The task is to find, among 11 crystals of space group R3 that contain oxygen, a crystal with a Young's modulus of 160 GPa, within 3 GPa. Candidates are calculated one after another with PBE in CP2K.

The table below lists the mean nearest-neighbour distance of every candidate, taken from earlier calculations.

| candidate | mean nearest-neighbour distance (Å) |
|---|---|
| GaIn2BiO6 | 2.1157 |
| TiZn2GeO6 | 1.9151 |
| HfZn2GeO6 | 1.9615 |
| NaLiTaNbO6 | 1.9735 |
| GaInBi2O6 | 2.1349 |
| Lu2InSbO6 | 2.2035 |
| Zn2GePbO6 | 1.9909 |
| Mg2HfGeO6 | 1.9835 |
| MgCdSn2O6 | 2.1022 |
| Mg2ZrGeO6 | 1.9914 |
| Ti2AlCuO6 | 1.9112 |

For crystals of space group R3 that contain oxygen, earlier results indicate that a larger mean nearest-neighbour distance mostly goes with a lower Young's modulus, and the choice of candidates is guided by this.

The search opens with GaIn2BiO6. Its Young's modulus is 134 GPa.

Too low. We move to a smaller mean nearest-neighbour distance and take MgCdSn2O6, whose mean nearest-neighbour distance is 2.1022 Å. The result is 145 GPa.

The result falls short of the target. The next candidate therefore has a smaller mean nearest-neighbour distance: Mg2ZrGeO6 (1.9914 Å), which gives 189 GPa.

The rule guiding the search and the values computed so far both point to a mean nearest-neighbour distance from 1.9914 Å to 2.1022 Å. Every candidate not yet tried lies outside this interval. The search therefore ends after three runs, with MgCdSn2O6 closest at 145 GPa.